The search described below seeks the isotropic strain at which InP (zinc blende) has a width of the top valence band of 3.33 eV, within 0.02 eV, with every run done with PBEsol in the unnamed plane-wave code. Runs are available at -3, -2.5, -1.5, 0, +2 and +3 % and at no other settings, which means the setting in question can only be one of these.

The search begins at 0 %, where the result is 2.92 eV. This is too low, and since one run alone does not show which way to go, a second run is made at +2 %, giving 2.67 eV. From a straight line through the last two runs, the target should be reached at about -3.28 %. The next run is therefore made at -3 %, the nearest setting available, and gives 3.36 eV. The runs at -3 % and 0 % fall on either side of the target, and a run at -1.5 %, between them, gives 3.13 eV. The target now lies between the results at -3 % and -1.5 %, so the next run is made at -2.5 %, between the two, and gives 3.28 eV. The search ended without a setting inside the tolerance. Between the neighbouring settings -3 % and -2.5 %, the results bracket 3.33 eV, yet both miss it by too much. The closest is -3 % with 3.36 eV, while linear interpolation places the target near -2.81 %.

The table below lists every run described above, in the order in which it was carried out.

```
strain (%),top valence band width (eV)
0,2.92
2,2.67
-3,3.36
-1.5,3.13
-2.5,3.28
```